At what share of As replaced by N does the mean nearest-neighbour distance of InAs (zinc blende) come to 2.2388 Å, within 0.0200 Å? To find out, calculations were run with PET-OMAD-S in UPET 0.3.1. Calculations are available only at the settings 0, 25, 50, 75 and 100 %.

At 0 %, the first calculation yields 2.6383 Å. First run: extreme setting, value too high. Only the settings on one side remain, so 25 % comes next. Result: 2.3857 Å. The last two results, joined by a straight line, point to about 40 %. Since the nearest available setting is 50 %, the next run is made there. It gives 2.3252 Å. A straight line through the last two runs reaches the target at about 86 %. The nearest available setting is 75 %, which gives 2.2523 Å. Since this value is within the tolerance of the target value, no further runs are needed.